# Minimum direct gap of Mg3FeS8 (R-3) as a function of biaxial strain in the (11-20) plane

Here the minimum direct gap of Mg3FeS8 (R-3) should come out at 1.461 eV, within 0.007 eV. The unknown is the biaxial strain in the (11-20) plane. We search for it with r2SCAN runs in VASP. The calculations used structures already relaxed with a different method, PBEsol. Only a fixed set of settings is allowed: -4.5, -3, -1.5 and 0 %.

We start at -4.5 %. The result is 1.319 eV. The first setting was the outermost one available. Its value was too low. So the remaining choices all lie on one side. We try -3 % next and obtain 1.366 eV. Fit a straight line to the last two points. It meets the target at about 0.0 %. So the next run is at 0 %, the nearest setting, and gives 1.457 eV. This meets the target of 1.461 eV. We stop here.